I search 10 crystals of space group C2/m for a formation energy of -2.911 eV/atom, within 0.070 eV/atom, calculating each candidate in turn with PBEsol in Quantum ESPRESSO.

I list below the known mean nearest-neighbour distance of the candidates, as obtained in earlier calculations.

| candidate | mean nearest-neighbour distance (Å) |
|---|---|
| V2Co3Cu3 | 2.41 |
| La2AlFeO6 | 2.01 |
| CdPb3Te4 | 3.10 |
| Ti3Mo5 | 2.65 |
| Al4Cu5Ir | 2.42 |
| Ta5MoC6 | 2.20 |
| TaSb2 | 2.84 |
| Sr2AgAuO4 | 2.16 |
| Zr7HfN8 | 2.26 |
| Zr2Ti2NbN5 | 2.14 |

Earlier results for crystals of space group C2/m show that those with a larger mean nearest-neighbour distance mostly have a higher formation energy. I use this to choose the next candidate.

For CdPb3Te4, the first candidate, the formation energy comes out as -0.334 eV/atom.

That is too high, so I take a crystal with a smaller mean nearest-neighbour distance next: Ta5MoC6, whose mean nearest-neighbour distance is 2.20 Å. It gives -0.558 eV/atom.

Too high, so I move to a smaller mean nearest-neighbour distance and pick Zr2Ti2NbN5 (2.14 Å). The result is -1.786 eV/atom.

The result is above the target. Next is La2AlFeO6, with a smaller mean nearest-neighbour distance of 2.01 Å, which gives -2.923 eV/atom.

With this crystal the search is complete after four runs.